Out of 11 crystals of space group Pm that contain nitrogen, one with a minimum direct gap of 2.45 eV is sought, within 0.10 eV. Each candidate is calculated in turn with r2SCAN in VASP. Relaxation of the structures was done earlier, using PBEsol. The table below gives the mean atomic mass of each candidate, known in advance.

```
candidate,mean atomic mass (u)
ScAl2InN4,33.72
ZnAl6SiN8,22.96
HfSi5N8,30.78
ZnGa6SiN8,38.99
SiGeSnN4,39.35
Al2InSbN4,43.32
K2PNO6,21.92
Zr2N2O,45.29
Li2SeC2SN2,22.12
ZrSi5N8,24.55
ZnIn6SiN8,55.90
```

In crystals of space group Pm that contain nitrogen, as earlier results show, the minimum direct gap mostly falls as the mean atomic mass rises: a higher mean atomic mass goes with a smaller minimum direct gap. This guides the search.

The first candidate is Al2InSbN4. Its minimum direct gap comes out as 1.55 eV. The value lies below the target, so the next candidate needs a lower mean atomic mass. ScAl2InN4, with 33.72 u, gives 2.50 eV. This is the crystal the search was aiming for.